# Selecting a crystal from crystals that contain lutetium by its volume per atom

Here 11 crystals that contain lutetium are screened for a volume per atom of 15.70 Å³, within 0.40 Å³. The volume per atom of each candidate is computed separately with PBEsol in the unnamed code. For all candidates, the mean atomic mass is known in advance. It is listed in the following table.

```
candidate,structure,mean atomic mass (u)
LuNbC2,R-3m,73
KLuMgH6,P3m1,27
LuYZr2O7,Imma,51
LuVCd,Fmm2,113
NaLuRhSb,P4_222,106
Lu3GaO6,R-3,69
LuPd3,Cu3Au type,124
Lu2SeO2,P-3m1,92
LuRh3B2,P6/mmm,84
LuScGa6N8,C2/m,47
LuAgAs4O12,P-1,43
```

Within crystals that contain lutetium, earlier results show a trend. Those whose mean atomic mass is higher mostly have a volume per atom that is larger. This trend guides which candidate is taken next. LuYZr2O7 is calculated first. The result is 12.74 Å³. Since the result is too low, LuNbC2 is chosen next for its higher mean atomic mass of 73 u. It yields 12.19 Å³. The result for LuNbC2 runs against the expected trend. Thus the mean atomic mass is not the only factor. A result that is too low calls for a higher mean atomic mass. The candidate NaLuRhSb has 106 u. It yields 20.38 Å³. A straight line through the last two points indicates a mean atomic mass of about 87 u, and LuRh3B2, whose mean atomic mass of 84 u is the nearest among the rest, returns 12.67 Å³. Line through the last two results: mean atomic mass ≈ 93 u. Nearest candidate left is Lu2SeO2 at 92 u. It gives 15.88 Å³. With this result, the target of 15.70 Å³ is met within the tolerance. The crystal sought has thus been found.